### Exercise: the biaxial strain in the (0001) plane that gives CdPbTe2 (R-3m) a chosen mean nearest-neighbour distance

Exercise: at which biaxial strain in the (0001) plane does the mean nearest-neighbour distance of CdPbTe2 (R-3m) reach 3.0406 Å, within 0.0020 Å? Calculations with LDA in SIESTA 5.4.2 answer this. The available settings are limited to -1.5, -0.75, 0, +0.75 and +1.5 %.

At 0 %, the first run gives 3.0475 Å. The value is too high. We know that stretching a crystal usually moves its atoms apart, so −1.5 % is the setting to try, and it yields 3.0327 Å. A linear estimate gives about −0.70 %. The nearest setting that can be run is −0.75 %. It gives 3.0400 Å. Within tolerance at −0.75 %, with 3.0400 Å. Total: three runs.